At which pressure does the minimum direct gap of SiO2 (P4_12_12) come to 5.728 eV, to within 0.010 eV? Calculations with PBEsol in the unnamed code are used to find out. Only the settings 0, 1.5, 3 and 6 GPa can be run.

The search starts at 0 GPa, with a result of 5.571 eV. Starting from an end setting gave a result that is too low. The search therefore proceeds in the one direction left open, to 3 GPa, where the result is 5.734 eV. The deviation from the target is within the tolerance, which ends the search. Interpolated between the calculated settings, the point at which the value equals 5.728 eV lies at about 2.89 GPa.